Identifying a candidate with the required bulk modulus among crystals that contain gallium

This section searches 13 crystals that contain gallium for one with a bulk modulus of 110.5 GPa within 5.0 GPa. Each candidate's bulk modulus is calculated in turn with SevenNet-0, using SevenNet 0.13.0. The candidates and their mean nearest-neighbour distance, as obtained in earlier calculations, are tabulated below.

| candidate | structure | mean nearest-neighbour distance (Å) |
|---|---|---|
| Cr3GaN | Pm-3m | 2.072 |
| GaIn2BiS6 | R3 | 2.543 |
| AlGaIn2O6 | P-6m2 | 1.985 |
| AlGaCdS4 | P2 | 2.326 |
| Ga2CuPSe2 | I-4m2 | 2.405 |
| Al2Ga4Sb3P3 | P-4m2 | 2.473 |
| Ga5InSb3As3 | Cm | 2.563 |
| Ga4InN5 | R3m | 1.973 |
| YGa3O6 | R3 | 1.985 |
| Ti3Al2Ga | C2/m | 2.807 |
| Li2Ga2S3O | Pc | 2.078 |
| AlGa2PN2 | I-4m2 | 2.042 |
| AlGaBiSb | Pmm2 | 2.721 |

In earlier work on crystals that contain gallium, those with a larger mean nearest-neighbour distance were mostly found to have a lower bulk modulus. Candidates are picked with this in mind.

Starting with AlGaCdS4 gives a bulk modulus of 35.5 GPa. This is too low, so a crystal with a smaller mean nearest-neighbour distance comes next: Ga4InN5, whose mean nearest-neighbour distance is 1.973 Å. It gives 164.3 GPa. Linear estimate from the last two results: mean nearest-neighbour distance about 2.120 Å. Closest remaining candidate: Li2Ga2S3O, at 2.078 Å. Result: 39.4 GPa. Drawing a straight line through the two latest results gives a mean nearest-neighbour distance of about 2.018 Å. AlGa2PN2, with 2.042 Å, is the nearest of those remaining and gives 108.8 GPa. With this the search is complete after four runs: this is the crystal required.